Search for a target work function in a set of films with (010) faces that contain phosphorus

Which of 9 films with (010) faces that contain phosphorus has a work function of 4.468 eV, within 0.010 eV? The work function is calculated for one candidate at a time with r2SCAN in the unnamed plane-wave code. Values of the mean nearest-neighbour distance, known from earlier calculations, are listed for all candidates below.

| candidate | crystal structure | film | mean nearest-neighbour distance (Å) |
|---|---|---|---|
| NiAsP(010) | Pca2_1 | 11.1 Å | 2.248 |
| Nb2AsP(010) | Imm2 | 5.1 Å | 2.511 |
| Nb4As3P(010) | Cm | 5.1 Å | 2.502 |
| Pd3P(010) | Pnma | 11.1 Å | 2.311 |
| WP2(010) | Cmc2_1 | 11.1 Å | 2.277 |
| TaAsP(010) | C2/m | 8.3 Å | 2.441 |
| Nb2As3P(010) | Cm | 10.0 Å | 2.536 |
| ZnP2(010) | Pna2_1 | 10.2 Å | 2.227 |
| TaNbP2(010) | Pc | 4.7 Å | 2.481 |

Earlier results for films with (010) faces that contain phosphorus show that those with a larger mean nearest-neighbour distance mostly have a smaller work function. This relation guides the choice of the next candidate. For the first candidate, ZnP2(010), the work function comes out as 4.802 eV. Since the value exceeds the target, the next candidate has a larger mean nearest-neighbour distance. This is TaAsP(010) (2.441 Å), which yields 4.696 eV. The value lies above the target. Moving to a larger mean nearest-neighbour distance, the next choice is Nb2AsP(010) (mean nearest-neighbour distance: 2.511 Å), with the result 4.471 eV. The result for Nb2AsP(010), 4.471 eV, is within tolerance, completing the search after three runs.